## The biaxial strain in the (0001) plane at which VGe2SbTe5 (P3m1) reaches a target volume per atom

We look for the biaxial strain in the (0001) plane at which the volume per atom of VGe2SbTe5 (P3m1) reaches 27.308 Å³ within 0.030 Å³, and answer this with rev-vdW-DF2 calculations in VASP. The available settings are -2.25, -1.5, -0.75 and 0 %, and no others.

Our first run uses 0 % and returns 27.756 Å³. So far the result is too high, and stretching a crystal usually gives it more volume. The search therefore continues with −0.75 % and obtains 27.522 Å³. A straight line through the last two runs reaches the target at about −1.44 %. The nearest available setting is −1.5 %, and it gives 27.297 Å³. This meets the target: at −1.5 %, the result is 27.297 Å³, after three runs in total.